Using VASP with PBE+D3(BJ), we search for the strain along [0001] under uniaxial stress that gives Mo2SeS3 (P3m1) a volume per atom of 17.52 Å³, accepting any result within 0.02 Å³ of this value. Only the settings -3, -2, -1 and 0 % are admissible in the runs, which means that the search proceeds over these values alone.

We begin at 0 %, where the calculation yields 17.84 Å³. As the current result is too high and stretching a crystal usually gives it more volume, the search continues on the side this indicates, with -1 %. That run gives 17.68 Å³. Fitting a straight line to the last two results suggests a setting of about -2.0 %. The run at -2 %, which is closest to this estimate, gives 17.52 Å³. That is close enough to the target, so the search stops at this point, having taken three runs.